The aim here is to find the pressure at which the minimum direct gap of Ba2Bi2O5 (P2_1/c) reaches 2.349 eV within 0.005 eV, using r2SCAN calculations in VASP 6.6.1. Runs are available at 0, 1.5, 3 and 4.5 GPa and at no other settings, which means the setting in question can only be one of these.

The initial run is made at 0 GPa and gives 2.391 eV. The first run sat at one end of the available settings, and its value came out too high. That left settings on one side only, so the search moved to 3 GPa, which gave 2.331 eV.

A linear estimate from the last two results places the target near 2.1 GPa. The closest setting available is 1.5 GPa, where the value is 2.351 eV. That is close enough to 2.349 eV to fall within the tolerance, and no further runs were needed.

The table below lists every run described above, in the order in which it was carried out.

| pressure (GPa) | minimum direct gap (eV) |
|---|---|
| 0 | 2.391 |
| 3 | 2.331 |
| 1.5 | 2.351 |